For LiPd (CsCl type), the biaxial strain in the (001) plane is sought at which the mean nearest-neighbour distance equals 2.564 Å to within 0.001 Å. The runs use PBEsol in GPAW. Calculations can be done at -1, 0, +1 and +2 % and at no other setting.

At −1 %, the first run gives 2.554 Å.

It is known that stretching a crystal usually moves its atoms apart. With the current value too low, the search continues at 0 %, which yields 2.558 Å.

The last change went the right way without reaching the target. Continuing to +1 % gives 2.564 Å.

This is within the tolerance, and the search ends.